Adjustment of uniaxial strain along z to reach a prescribed band gap for SrTiO3 (cubic perovskite)

The uniaxial strain along z at which the band gap of SrTiO3 (cubic perovskite) reaches 1.78 eV within 0.01 eV is sought. It is determined by PBEsol calculations with the unnamed code. Only 0, +0.6, +1.8, +2.4 and +3 % are supported as settings for new runs.

Starting at +0.6 %, the result is 1.83 eV.

Since the result is too high and one run does not show the direction, +1.8 % is tried next. The result is 1.78 eV.

This result lies within the tolerance of the target value, so no further runs were made.